Calculations with SevenNet-l3i5 in SevenNet are used to find the biaxial strain in the (001) plane at which FeCoNi2 (Pmmm) has a density of 8.86 g/cm³, to within 0.02 g/cm³. At settings other than -3, -2, -1 and 0 %, no runs could be done.

A first run at 0 % results in 8.75 g/cm³. Up to this point the value was too low. It is known that stretching a crystal usually lowers its density, so the search moved to -2 % and obtained 8.98 g/cm³. A straight line through the last two runs reaches the target at about -1.0 %. The nearest available setting is -1 %, which gives 8.87 g/cm³. The difference from the target is within the tolerance, and the search was complete after three runs.

The following table gives every run from this section in the order of calculation.

| strain (%) | density (g/cm³) |
|---|---|
| 0 | 8.75 |
| -2 | 8.98 |
| -1 | 8.87 |